At which strain along the line at right angles to a shortest lattice vector under uniaxial stress does the mean nearest-neighbour distance of NbWS4 (single layer) come to 2.419 Å, within 0.001 Å? Calculations with PET-OMAD-S in UPET answer this. Only the settings -2, -1, 0, +1 and +2 % can be used for the calculations.

Starting at 0 %, the calculation gives 2.414 Å. With the result too low, the choice of the next setting follows from the fact that stretching a crystal usually moves its atoms apart. Running +2 % gives 2.419 Å. That result is close enough to 2.419 Å, and the search stops.